At what biaxial strain in the (100) plane does the density of GaCuAsCl (I2_12_12_1) come to 4.390 g/cm³, within 0.006 g/cm³? I answered this with PBE calculations in VASP 6.6.1. For this part of the report, the only settings that could be modelled were -2.4, -1.6, -0.8 and 0 %.

The search began with a run at 0 %, giving 4.356 g/cm³. It is known that stretching a crystal usually lowers its density. As the result up to this point was too low, this pointed towards −0.8 %, which gave 4.394 g/cm³. This is close enough to 4.390 g/cm³ to meet the tolerance, and so the search ended. Interpolation between the runs places exactly 4.390 g/cm³ at about −0.716 %.